## Search over biaxial strain in the (001) plane for a wanted band gap of Sc3In2N5 (I4/mmm)

The aim of this search is to find the biaxial strain in the (001) plane at which the band gap of Sc3In2N5 (I4/mmm) reaches 0.24 eV, within 0.01 eV. Each setting is checked by a calculation with PBE in FLEUR. Before these calculations, the crystal structures had been relaxed with a different method, PBEsol. The available settings are -3, -2, -1 and 0 %, and runs at any other setting are not possible.

The initial run is made at 0 % and returns 0.32 eV.

With the starting setting at the edge of what is available and its result above the target, the search can only proceed in one direction. It moves to -1 %, where the calculation returns 0.27 eV.

Following a straight line through the previous two runs, the target should lie near -1.6 %. The nearest setting that can be used is -2 %, and it yields 0.22 eV.

The settings -2 % and -1 % are neighbours among those available, and the target of 0.24 eV lies between their results, yet neither result falls within the tolerance. The closest is -2 %, with 0.22 eV. A straight line between the two results reaches the target at about -1.6 %.

Each run mentioned above appears in the table below, listed in the order of execution.

| strain (%) | band gap (eV) |
|---|---|
| 0 | 0.32 |
| -1 | 0.27 |
| -2 | 0.22 |